This search looks for the thickness of a film with (10-10) faces at which the band gap of LiBr (wurtzite) comes to 5.351 eV, to within 0.030 eV. PBEsol calculations, run in VASP. Only 3.6, 7.2, 10.7 and 14.3 Å are open for calculation.

The first calculation, at 7.2 Å, returns 4.985 eV. The value falls short of the target. A probe at 3.6 Å returns 5.341 eV. Close enough to the target of 5.351 eV. Search finished.